We look for a crystal among 11 crystals that contain selenium with a Fermi velocity of 2.1 ×10⁵ m/s, to within 0.2 ×10⁵ m/s. Each candidate is calculated separately, using LDA in GPAW. Before these calculations, the structures had been relaxed with PBE.

The table below lists the mean atomic mass of each candidate, which is already known.

```json
[
  {"candidate": "Mn2TeSe", "structure": "P-6m2", "mean atomic mass (u)": 79.11},
  {"candidate": "PdTeSe", "structure": "P3m1", "mean atomic mass (u)": 104.33},
  {"candidate": "CdPbSeS", "structure": "P4/mmm", "mean atomic mass (u)": 107.66},
  {"candidate": "GaCuSe2", "structure": "P3m1", "mean atomic mass (u)": 72.80},
  {"candidate": "CsGaTeSe", "structure": "Pmm2", "mean atomic mass (u)": 102.30},
  {"candidate": "NaVSe2", "structure": "R-3m", "mean atomic mass (u)": 57.97},
  {"candidate": "NiCuSe2", "structure": "P3m1", "mean atomic mass (u)": 70.05},
  {"candidate": "GaAgTeSe", "structure": "P4/mmm", "mean atomic mass (u)": 96.04},
  {"candidate": "HgSnSe2", "structure": "R-3m", "mean atomic mass (u)": 119.31},
  {"candidate": "InAuSeS", "structure": "R3m", "mean atomic mass (u)": 105.71},
  {"candidate": "Mn2TeSe", "structure": "P3m1", "mean atomic mass (u)": 79.11}
]
```

Among crystals that contain selenium, a higher mean atomic mass has mostly gone with a higher Fermi velocity in earlier results, and the search uses this to choose the next candidate.

First up is GaAgTeSe, with a result of 8.0 ×10⁵ m/s. Since the value is too high, we pick NaVSe2, whose mean atomic mass is lower at 57.97 u. The calculation gives 0.9 ×10⁵ m/s. The linear estimate from the last two results is a mean atomic mass of about 64.40 u. We take NiCuSe2, the nearest candidate left with 70.05 u, and obtain 3.7 ×10⁵ m/s. The search ends here without a match. Judging from the results so far and the rule that guided the search, the crystal we want should have a mean atomic mass between 57.97 u and 70.05 u, but none of the untried candidates falls in that range. The closest result was that of NaVSe2, at 0.9 ×10⁵ m/s.